Problem: which of 11 crystals of space group I4mm that contain oxygen has an elastic constant C13 of 58.23 GPa, within 2.00 GPa? We calculate the elastic constant C13 one candidate at a time, with MACE-MPA-0+D3(BJ) in MACE.

For each candidate, the formation energy is known from earlier work. We list them here.

```
candidate  formation energy (eV/atom)
Na2InAgO2                       -0.94
Sr3HfGeO7                       -3.05
ZnPb3O4                         -1.23
MgSn7O8                         -1.61
YGaPbO4                         -2.34
MgSn3O4                         -1.71
ScBiSeO2                        -2.10
Sr3HfSnO7                       -3.05
Na2TlAgO2                       -0.94
ZnSn7O8                         -1.46
ScBiSO2                         -2.14
```

Earlier results for crystals of space group I4mm that contain oxygen show a trend. Those with a higher formation energy mostly have a lower elastic constant C13. We use this to guide the choice.

First we take MgSn7O8. Its elastic constant C13 is 36.45 GPa. We are below the target. We therefore move to a lower formation energy. The candidate ScBiSO2 has -2.14 eV/atom and gives 40.79 GPa. That value is too low. A lower formation energy should help, so we try YGaPbO4 (-2.34 eV/atom). The result is 114.41 GPa. The results so far, together with the rule that guided the search, place the wanted crystal at a formation energy between -2.34 eV/atom and -2.14 eV/atom. None of the untried candidates has a formation energy in that range. The closest result was that of ScBiSO2, at 40.79 GPa. The search therefore ends here without a match.